Among 13 crystals that contain copper, a crystal with a maximum zone-centre phonon frequency without LO shift of 266.6 cm⁻¹ (tolerance 10.0 cm⁻¹) is sought. Each candidate is calculated separately with LDA in CP2K 2026.2. Known values of mean atomic mass for all candidates:

```
candidate   structure  mean atomic mass (u)
AlTlCu           Fmmm                 98.30
CuN2         fluorite                 30.52
AlGaCu2Te4        I-4                 91.77
YCu2Pb        Heusler                105.80
Al3CoCu          P3m1                 40.69
CuSbS2           P3m1                 62.36
CuSnS2           P4mm                 61.59
CuSnO2           P4mm                 53.56
Cu2ZnSnSe4        I-4                 78.38
GaCuO2           P4mm                 41.32
ZnCu2GeSe4      I-42m                 72.62
ZnCuAgSnS4        I-4                 60.47
In2CuPSe2       I-4m2                 80.35
```

The choice is guided by earlier results for crystals that contain copper: in these, the maximum zone-centre phonon frequency without LO shift is mostly lower where the mean atomic mass is higher.

The search begins with CuSnS2, which gives 325.5 cm⁻¹.

Above target. Selecting a higher mean atomic mass: ZnCu2GeSe4, mean atomic mass 72.62 u, result 265.5 cm⁻¹.

This is the crystal that was looked for. No further candidates are examined.